Which pressure puts the band gap of WSe2 (P6_3/mmc) at 0.776 eV, allowing 0.020 eV either way? Runs with rev-vdW-DF2 in Quantum ESPRESSO 7.5 provide the answer. The calculations could be run only at 0, 2, 4 and 6 GPa.

The first run, at 2 GPa, gives 0.827 eV.

The value is too high. One run cannot tell us the direction, so we try 6 GPa next. The result is 0.665 eV.

Following a straight line through the last two points leads to about 3.3 GPa. The nearest setting on offer is 4 GPa, and it yields 0.738 eV.

The two neighbouring settings 2 GPa and 4 GPa enclose the target of 0.776 eV. Yet neither result lands within the tolerance. There is no setting in between to try. The best available is 4 GPa, at 0.738 eV. A linear estimate places the target near 3.1 GPa.